### Picking a crystal by volume per atom among crystals that contain molybdenum

The question is which of 12 crystals that contain molybdenum has a volume per atom of 14.36 Å³, within 0.20 Å³. I calculated the volume per atom with MACE-MPA-0 in MACE, one candidate at a time.

These are the candidates, along with their mean atomic mass, which is already known:

| candidate | structure | mean atomic mass (u) |
|---|---|---|
| MoSiGe | Fdd2 | 65.6 |
| TaMoN2 | Imm2 | 76.2 |
| NaLiZrMoO6 | R3 | 31.3 |
| MoC | WC type | 54.0 |
| WMoB8 | C2/m | 36.6 |
| TiMoC | R3m | 51.9 |
| NbRu6Mo | P-6m2 | 99.4 |
| Ca2FeMoBi4 | P-4m2 | 133.5 |
| RuMoN2 | P4/mmm | 56.3 |
| WMoSi2Ge2 | Amm2 | 80.2 |
| Na2ReMoO6 | R-3 | 42.4 |
| NbCu6Mo | P4/mmm | 71.3 |

What helps here is that, in earlier results for crystals that contain molybdenum, a higher mean atomic mass has mostly come with a larger volume per atom. So the mean atomic mass can guide which one to check.

The first calculation is for Na2ReMoO6. It gives 12.04 Å³. That's too low, so next is a crystal with a higher mean atomic mass: RuMoN2, at 56.3 u. It gives 10.03 Å³. RuMoN2 went in the opposite direction to what the mean atomic mass suggested, so the mean atomic mass is only a rough guide. Since the result is below the target, I picked a crystal with a higher mean atomic mass, TaMoN2 with 76.2 u, and got 10.54 Å³. Too low means going to a higher mean atomic mass. For WMoSi2Ge2 (mean atomic mass 80.2 u) the result is 14.41 Å³. This crystal fits 14.36 Å³, which means the search is over after four runs.